To find the biaxial strain in the (0001) plane at which the in-plane stress of NaNbO3 (R3m) is 3.5 GPa, within 0.4 GPa, I ran a series of calculations with PBE+D3(BJ)-ATM+SOC in the unnamed code. The settings open to us are -1.5, -0.75, +0.75 and +1.5 %, and no other values can be run.

The first run, at +0.75 %, gave 1.9 GPa.
Since the value was too low and more stretching needs more tensile stress, the sensible next step was +1.5 %. It gave 3.8 GPa.
Since this lies within the tolerance, the search was complete after two runs.